Finding the biaxial strain in the (0001) plane that gives AlGaO3 (R3m) the wanted density

At which biaxial strain in the (0001) plane does the density of AlGaO3 (R3m) reach 4.793 g/cm³, within 0.004 g/cm³? We answer this with calculations using r2SCAN+D3(BJ) in VASP 6.6.1. Only the settings -1, -0.5, 0, +0.5 and +1 % can be used for the runs, so we have to pick from this list.

For a start, we try −0.5 %, which gives 4.785 g/cm³.

We are below the target, and one run is not enough to know the direction. So the next run is at −1 %, and it gives 4.768 g/cm³.

Moving in this direction made things worse, so next we try 0 %, on the other side, and get 4.794 g/cm³.

That is close enough to the target of 4.793 g/cm³, so the search stops here after three runs.